Objective: one of 9 films with (110) faces with a density of states near the Fermi level of 0.36 states/eV per atom, to within 0.03 states/eV per atom. Method: r2SCAN in VASP, one candidate per run. For each candidate, the mean nearest-neighbour distance is available from earlier calculations and is given in the table below.

```
candidate      crystal structure                    film  mean nearest-neighbour distance (Å)
Li2InNi(110)               F-43m                   6.5 Å                                2.561
AlNiCu(110)                 I4mm                   8.2 Å                                2.414
Ta3Ru(110)                P4/mmm                   4.5 Å                                2.596
W3Mo4(110)                  C2/m                  12.9 Å                                2.645
Li2GaAu(110)               F-43m                   4.4 Å                                2.556
Zr2Cu(110)                I4/mmm                   9.0 Å                                2.746
TiFe(110)              CsCl type                   8.2 Å                                2.478
WAs(110)                  I4_1md                   7.1 Å                                2.499
Ga3In2N5(110)                  –  8 Å, In at the surface                                2.085
```

Previous results for films with (110) faces establish a tendency for the density of states near the Fermi level to be higher where the mean nearest-neighbour distance is larger. The search makes use of this.

Initial candidate: Zr2Cu(110), with 1.25 states/eV per atom. Since the result is too high, the next candidate has a smaller mean nearest-neighbour distance. Ga3In2N5(110), with 2.085 Å, gives 0.11 states/eV per atom. The last value lies below the target. Moving to a larger mean nearest-neighbour distance, TiFe(110) (2.478 Å) is calculated, and 0.78 states/eV per atom is obtained. The next candidate, AlNiCu(110), has a smaller mean nearest-neighbour distance of 2.414 Å, chosen because the last result was too high. Its result is 0.49 states/eV per atom. Over four runs, the search yields no match. A mean nearest-neighbour distance between 2.085 Å and 2.414 Å is indicated for the sought crystal by the data obtained and by the search rule. Among the untried candidates, none lies within these bounds. AlNiCu(110) gives the closest result, 0.49 states/eV per atom.